**Finding the share of O replaced by S that gives Al4CO4 (Cmc2_1) the wanted lattice parameter a**

At which share of O replaced by S does the lattice parameter a of Al4CO4 (Cmc2_1) come to 5.794 Å, within 0.006 Å? Calculations with CHGNet 0.3.0 in the chgnet package answer this. Keep in mind that calculations are possible at 0, 3.12, 6.25 and 12.5 % only.

We start at 0 % and obtain 5.734 Å.

Since the starting setting was an extreme one and its result came out too low, the search can only move in one direction. Trying 3.12 % gives 5.764 Å.

The last two runs, joined by a straight line, point to about 6.2 %. At 6.25 %, the nearest setting available, the result is 5.797 Å.

Since this is within the tolerance, no further runs are needed. In total the search took three runs.